Using PBE in SIESTA 5.4.2, we look for the biaxial strain in the (001) plane that brings the strain normal to the plane of CoNiIrSi6 (I4mm) to 3.668 %, within 0.400 %. Calculations are available at -3, -1.5, +1.5 and +3 % and at no other settings.

The first run, at −1.5 %, gives 1.957 %. We know that a crystal that is stretched in a plane usually gets thinner across it. With the current value too low, this points to −3 % as the next setting, which gives 3.858 %. This meets the tolerance, and the search finishes.